Which of 11 crystals of space group P2 has a band gap of 1.247 eV, within 0.100 eV? To find out, we calculate the band gap with PBE in VASP 6.6.1 for one candidate after another. For each candidate, the mean nearest-neighbour distance from earlier calculations is as follows.

```
candidate    mean nearest-neighbour distance (Å)
LaTa2AlO8                                  1.966
Zr3SiGe2O12                                1.778
ScCuW2O8                                   1.909
Ti2TaSi4Ge2                                2.590
SiSnSe4                                    2.388
Te5Se                                      2.770
TaVTe4Se4                                  2.705
HfSn3O8                                    2.059
LaYTaNbO8                                  1.999
ZrHfGe2S8                                  2.334
ZrHf2NbO8                                  2.057
```

Among crystals of space group P2, a larger mean nearest-neighbour distance has mostly gone with a smaller band gap in earlier results. We use this to pick the next candidate.

1. First we calculate LaYTaNbO8, which gives 3.499 eV.
2. The result lies above the target, so the search moves to a larger mean nearest-neighbour distance. SiSnSe4, at 2.388 Å, gives 0.943 eV.
3. The last two results, joined by a straight line, suggest a mean nearest-neighbour distance of about 2.342 Å. Among those left, ZrHfGe2S8 (2.334 Å) is closest. The result is 1.195 eV.

So this is the crystal that was looked for, and no further candidates need to be checked.